To find the strain along [100] under uniaxial stress at which TiTaC2 (Pmmn) has a density of 9.868 g/cm³ (within 0.007 g/cm³), I ran a series of r2SCAN+SOC calculations in the unnamed code. It should be said that the calculations are restricted to 0, +0.8, +1.6 and +2.4 %.

At +0.8 %, the calculation gives 9.817 g/cm³.

Because stretching a crystal usually lowers its density, and the current value is too low, the appropriate next step is 0 %. The run there gives 9.864 g/cm³. The search ends here, with 9.864 g/cm³ at 0 %, after two runs.